## Searching among crystals that contain magnesium for a chosen longitudinal speed of sound

Calculations with MACE-MPA-0+D3(BJ), run in MACE, are used here to find which of 11 crystals that contain magnesium has a longitudinal speed of sound of 4.0 km/s, within a tolerance of 0.1 km/s, testing one candidate at a time.

The starting point is the mean nearest-neighbour distance of each candidate, which earlier calculations have already supplied:

| candidate | structure | mean nearest-neighbour distance (Å) |
|---|---|---|
| MgCd2HgTe4 | Cm | 2.81 |
| MgAgPO4 | Cmcm | 1.73 |
| Mg4SiGeO8 | F-43m | 1.83 |
| BaNa2MgPNO8 | P3 | 1.73 |
| SrMgFeH6 | F-43m | 1.77 |
| MgCdGe2P4 | I-4 | 2.38 |
| Mg4HfTiSe8 | P222_1 | 2.56 |
| MgZn3CdS5 | R3m | 2.36 |
| Mg2Pb3SeS4 | R3m | 2.79 |
| Mg2ZnCdO4 | R3m | 2.15 |
| BaNa2MgN2O8 | P-3 | 1.67 |

For crystals that contain magnesium, earlier results suggest a useful rule: where the mean nearest-neighbour distance is larger, the longitudinal speed of sound is mostly lower. This helps decide which candidate to try.

For Mg4SiGeO8, tried first, the longitudinal speed of sound is 8.8 km/s. This is too high, so the next candidate should have a larger mean nearest-neighbour distance: Mg2Pb3SeS4, with 2.79 Å. It gives 4.0 km/s. That result lies within the tolerance, which makes this crystal the one being sought. The search ends after two runs.